At which pressure does the volume per atom of Sr2ZrSnO6 (Amm2) equal 14.03 Å³, within 0.03 Å³? The question is answered by PBE calculations in VASP 6.6.1. No settings other than 0, 2, 4 and 8 GPa are accessible to calculation.

At 0 GPa, the first run yields 14.24 Å³. At this stage the result was too high. It is known that pressure lowers the volume per atom. Accordingly, the search moved to 2 GPa, where the calculated value was 14.05 Å³. This satisfies the tolerance. In total the search comprised two runs.